Films with (010) faces: search by electron affinity

Which of the 9 films with (010) faces has an electron affinity of 4.40 eV, to within 0.06 eV? Calculations with PBE+D3(BJ) in GPAW answer this, taking one candidate at a time. All calculations use structures previously relaxed with PBE. For each candidate, the band gap is available from earlier calculations. The values are these:

| candidate | crystal structure | film | band gap (eV) |
|---|---|---|---|
| Sb4Te3Se3(010) | C2/m | 4.2 Å | 1.50 |
| Al2Ga2InAs2P3(010) | Cm | 8.0 Å | 1.32 |
| Al2O3(010) | Pnnm | 19.4 Å | 3.21 |
| BiSb3Te3Se3(010) | Cm | 4.2 Å | 1.52 |
| AlIn2As2P(010) | Cm | 8.4 Å | 1.26 |
| Hg3TeSe2(010) | Imm2 | 13.6 Å | 0.25 |
| Ga6As5P(010) | Cm | 6.1 Å | 0.40 |
| Li2AgBr3(010) | C2/m | 18.0 Å | 2.44 |
| Ge2N2O(010) | Cmc2_1 | 8.8 Å | 1.72 |

In earlier results for films with (010) faces, the electron affinity mostly falls as the band gap rises: a larger band gap goes with a smaller electron affinity. The candidates are chosen accordingly. Calculation begins with Ga6As5P(010), which gives 4.71 eV. Too high. Next: Al2Ga2InAs2P3(010), with a larger band gap (1.32 eV). Result: 3.92 eV. The value is below the target, which calls for a smaller band gap. AlIn2As2P(010), at 1.26 eV, gives 3.94 eV. The search ends without a result. From the results so far and the rule that guided the search, the wanted crystal should have a band gap between 0.40 eV and 1.26 eV. No untried candidate lies in this range. The closest result is that of Ga6As5P(010), 4.71 eV.